## The share of Cu replaced by Cd that brings Th2Cu (I4/mcm) to a chosen density

The goal is to find the share of Cu replaced by Cd at which the density of Th2Cu (I4/mcm) comes to 11.09 g/cm³, give or take 0.06 g/cm³. The tool for this is SevenNet-0, run in SevenNet 0.13.0. The calculations could be run only at 0, 25, 50, 75 and 100 %.

At 100 %, the first calculation yields 10.57 g/cm³.

The first run sat at one end of the range of settings, and its result came out too low. That leaves settings on one side only. The next run, at 50 %, gives 10.91 g/cm³.

A linear estimate from the last two runs puts the target near 24 %. We run at 25 %, the nearest setting. The result is 11.20 g/cm³.

No setting hits the target. The results for 25 % and 50 %, two neighbouring settings, bracket 11.09 g/cm³. Both miss by more than the tolerance. The nearest is 25 %, which gives 11.20 g/cm³. Drawing a straight line between the two results puts the target at roughly 34 %.